# Locating the share of Bi replaced by Sc at which Bi2SO2 (I4/mmm) attains a required mean nearest-neighbour distance

Using VASP with PBEsol, we determined which share of Bi replaced by Sc brings the mean nearest-neighbour distance of Bi2SO2 (I4/mmm) to 2.30 Å, allowing a deviation of 0.01 Å. Runs are available at 0, 25, 50, 75 and 100 % and at no other settings.

We began at 75 %, which yields 2.27 Å. The result is under the target. A second calculation at 100 %, performed to find out which direction to follow, gives 2.25 Å. This moves away from the target. Going in the opposite direction to 25 % yields 2.34 Å. From the last two runs, a linear estimate puts the target at approximately 58 %. At 50 %, the closest available setting, the value is 2.30 Å. As this falls within the tolerance, the search stops, having taken four runs in total.